I went looking among 13 crystals that contain lead for one with a minimum direct gap of 0.78 eV (tolerance 0.10 eV), running VASP with r2SCAN on one candidate after another. I already had the mean nearest-neighbour distance of every candidate from previous calculations, listed below.

| candidate | mean nearest-neighbour distance (Å) |
|---|---|
| SnPbTe2 (P4/mmm) | 3.222 |
| KScPb2S6 (Amm2) | 2.447 |
| Sr2ZrPbO6 (I4/m) | 2.197 |
| Ag2GePbO4 (P-6m2) | 2.080 |
| GePb3Te4 (P4/mmm) | 3.133 |
| Pb4Te2SeS (P4/mmm) | 3.165 |
| Ca4SnPbO8 (P2/m) | 2.193 |
| ZrPb2O6 (P-3m1) | 2.236 |
| Sr2TiPbO6 (P4/mmm) | 2.149 |
| WPbO4 (I4_1/a) | 1.933 |
| Pb6Te3Se2S (C2/m) | 3.108 |
| Cd5PbSe3S3 (Cm) | 2.593 |
| ZnPbSeS (P3m1) | 2.552 |

Earlier results for crystals that contain lead show that those with a larger mean nearest-neighbour distance mostly have a smaller minimum direct gap, so I used that to guide my choice.

I began with KScPb2S6 and found a minimum direct gap of 0.89 eV.

Too high. Next I took ZnPbSeS, whose mean nearest-neighbour distance is larger (2.552 Å), and got 1.34 eV.

This didn't follow the rule: ZnPbSeS took me further from the target. Evidently mean nearest-neighbour distance doesn't decide everything, so I continued. To bring the value down, we go to a crystal with a larger mean nearest-neighbour distance: Pb6Te3Se2S, at 3.108 Å. This gives 0.90 eV.

The result exceeded the target, and a candidate with a larger mean nearest-neighbour distance was chosen, Pb4Te2SeS at 3.165 Å. This gave 0.32 eV.

Too low. Next I took GePb3Te4, whose mean nearest-neighbour distance is smaller (3.133 Å), and got 0.78 eV.

So this is the crystal I was looking for, and I stopped after five runs.